This section looks for a bulk modulus of 191.4 GPa, within 3.0 GPa, among 8 crystals with the cubic perovskite structure. We compute the bulk modulus of each candidate separately, with revPBE in SIESTA.

Earlier calculations provide the mean nearest-neighbour distance for each candidate, as listed in the table.

```
candidate,mean nearest-neighbour distance (Å)
ScGaO3,2.220
LaScO3,2.219
BaZrO3,2.302
BaTaO3,2.242
SiPbO3,2.046
SnSiO3,2.024
GeSiO3,1.968
ScInO3,2.213
```

Earlier work on crystals with the cubic perovskite structure shows a trend. A larger mean nearest-neighbour distance mostly comes with a lower bulk modulus. The next candidate is chosen with this in mind.

For ScInO3, the first candidate, the bulk modulus is 118.4 GPa. The result is too low. We turn to a smaller mean nearest-neighbour distance and choose SnSiO3 (2.024 Å). It yields 201.6 GPa. By a straight line through the last two results, the target needs a mean nearest-neighbour distance of about 2.047 Å. We pick SiPbO3, whose mean nearest-neighbour distance of 2.046 Å is closest. It gives 180.9 GPa. The target was 191.4 GPa. By the data and the search rule, the wanted mean nearest-neighbour distance lies between 2.024 Å and 2.046 Å. None of the remaining candidates lies in this range. The closest was SnSiO3, at 201.6 GPa. So the search found no crystal.